## Control of density in Al4SbAs2P (Pmm2) by biaxial strain in the (001) plane

This study identifies, by calculation, the biaxial strain in the (001) plane required for the density of Al4SbAs2P (Pmm2) to equal 3.53 g/cm³ within 0.01 g/cm³. All runs use r2SCAN as implemented in VASP 6.6.1. The search is restricted to the discrete settings 0, +1, +2 and +3 %.

Starting at 0 %, we obtain 3.59 g/cm³. The present value is too high. Because stretching a crystal usually lowers its density, the appropriate next setting is +2 %, and this yields 3.52 g/cm³. As this matches 3.53 g/cm³ within the tolerance, the procedure is complete after two runs. Interpolation indicates that exactly 3.53 g/cm³ corresponds to roughly +1.71 %.